At which pressure does the maximum zone-centre phonon frequency without LO shift of CdHgTeS (R3m) reach 264.62 cm⁻¹, within 0.50 cm⁻¹? Calculations with PBEsol in VASP answer this. Runs are available only at 0, 0.5, 1 and 1.5 GPa.

At 0 GPa, the starting value is 257.69 cm⁻¹.

With the first run at an extreme setting and its value too low, the search can only continue to one side. 1 GPa gives 264.82 cm⁻¹. The result is within tolerance, which ends the search after two runs.